My question here is simple: what pressure brings the effective hole mass of NaI (rock salt) to 0.805 mₑ, give or take 0.004 mₑ? To find out, I ran r2SCAN calculations in Quantum ESPRESSO. Before these calculations, I had relaxed the crystal structures with PBEsol. I could only run the calculations at 0, 0.5, 1, 1.5 and 2 GPa, so the answer has to come from those settings.

I started at 0 GPa and got 0.830 mₑ.

At the edge of the available range, the first setting gives a value above the target. The search is thus restricted to one side. Setting 0.5 GPa is tried next and yields 0.805 mₑ. That is close enough to the target of 0.805 mₑ, so the search ends after two runs.